Which of 10 crystals of space group I-42m has a mean nearest-neighbour distance of 2.676 Å, within 0.020 Å? Calculations with PBE in GPAW 26.7.0, one candidate at a time, can find out. For every candidate, the mean atomic mass is known in advance, as follows.

| candidate | mean atomic mass (u) |
|---|---|
| CaIn2Se4 | 84 |
| Ga4Bi2SbP | 106 |
| ZrTi3O8 | 30 |
| BaZrAl2Se6 | 76 |
| KAg2PS4 | 52 |
| Mg2Sc2GaInC4 | 37 |
| Al4As3P | 45 |
| NaMn2InS4 | 47 |
| NaMn2InSe4 | 70 |
| NaMn2InTe4 | 95 |

For crystals of space group I-42m, earlier calculations suggest that the mean nearest-neighbour distance is mostly larger when the mean atomic mass is higher. The choice of candidates follows that trend.

The first candidate is NaMn2InS4, and its mean nearest-neighbour distance comes out as 2.451 Å.

Since the value is below the target, NaMn2InSe4 follows, its mean atomic mass of 70 u being higher. It returns 2.580 Å.

Going by a straight line through the last two results, the target should sit at a mean atomic mass of about 87 u. Next comes CaIn2Se4 (84 u), giving 2.666 Å.

That matches the target of 2.676 Å, so this crystal is the one sought.